## Finding the pressure that gives Zr2TiVSi4 (Pmm2) a target change in volume per atom

I wanted to find the pressure at which the change in volume per atom of Zr2TiVSi4 (Pmm2) reaches −4.34 %, within 0.30 %, using MACE-MPA-0 calculations in MACE 0.3.16. My runs are restricted to a fixed set of settings, namely 3, 6, 9 and 12 GPa.

I started at 3 GPa and obtained −2.24 %. I started at the end of the available range and got a value that was too high. That leaves only the settings on one side, and I continued with 6 GPa, which gave −4.30 %. The result lies within the tolerance of the target, so no further runs are needed.